At which share of Na replaced by Mg does the lattice parameter a of Na (hcp) reach 3.35 Å, within 0.03 Å? To answer this, we ran r2SCAN calculations in VASP. Keep in mind that results exist only at 0, 16.7, 66.7, 83.3 and 100 %.

At 100 %, the first result is 3.17 Å. At the end of the range, the first run gave a value that is too low. That leaves settings on one side only. Next is 83.3 %, which gives 3.25 Å.

Going by a straight line through the last two runs, the target should be at about 62 %. Running at the nearest setting, 66.7 %, gives 3.33 Å. That counts as a match for the target, and the search ends here after three runs.